### Screening films that contain antimony for a chosen ionisation energy

Calculations with HSE06 in VASP 6.6.1 were run on 9 films that contain antimony, one at a time, to find one whose ionisation energy reached 5.5 eV within 0.1 eV. Before these runs, the structures had been relaxed using PBEsol. Earlier calculations had given the band gap for every candidate. These values are listed below.

| candidate | crystal structure | film | band gap (eV) |
|---|---|---|---|
| Ga3SbAs2(11-20) | P3m1 | 4.1 Å | 1.99 |
| BeSnSb2(110) | – | 11 Å, Sb at the surface | 0.31 |
| SrCd2SbAs(11-20) | – | 9 Å, As at the surface | 1.07 |
| In3SbP2(11-20) | P3m1 | 4.3 Å | 2.22 |
| In3Sb2As(100) | I-4m2 | 6.8 Å | 0.69 |
| Al5Sb3As2(100) | I-4m2 | 8.5 Å | 1.35 |
| In4BiSbP2(11-20) | – | 9 Å, Bi at the surface | 1.47 |
| AlIn2SbAs2(11-20) | P3m1 | 8.6 Å | 1.60 |
| AlIn4Sb3As2(010) | Cm | 8.9 Å | 1.55 |

Previous results for films that contain antimony had shown that the ionisation energy was mostly higher where the band gap was larger. This was used to pick candidates.

First candidate: Al5Sb3As2(100). Its ionisation energy came out as 5.3 eV. Result too low. Moved to a larger band gap with AlIn2SbAs2(11-20) (1.60 eV): 5.3 eV. The last result was below the target. Next was Ga3SbAs2(11-20), chosen for its larger band gap of 1.99 eV, and it gave 5.5 eV. Its result lay within the tolerance, so this was the crystal looked for. The search ended after three runs.